At which thickness of a film with (11-20) faces does the minimum direct gap of Mg2CdHgTe4 (P3m1) reach 1.74 eV, within 0.04 eV? This is answered here by calculations with r2SCAN in the unnamed code. For reference, the available settings are 4.6, 6.9, 9.2 and 11.4 Å, and no others.

The first run, at 6.9 Å, gives 2.18 eV. That lies too high. To see how the value responds, a second run follows at 9.2 Å, giving 1.99 eV. The value moved toward the target but did not reach it. Going further, to 11.4 Å, gives 1.76 eV. This lies within the tolerance, so the search ends after three runs.